I search for the biaxial strain in the (001) plane that brings the density of TaNbAsP (Imm2) to 9.14 g/cm³ ± 0.01 g/cm³, calculating with PBE in GPAW. Runs are available at 0, +0.8, +1.6 and +2.4 % and at no other settings.

Run one, at 0 %: 9.38 g/cm³. So far the result is too high. Because stretching a crystal usually lowers its density, the next run used +1.6 %. It gives 9.22 g/cm³.

A linear estimate from the two latest runs gives about +2.40 %. The closest setting I can use is +2.4 %. It gives 9.14 g/cm³. This result lies within the tolerance of the target, and I stop after three runs.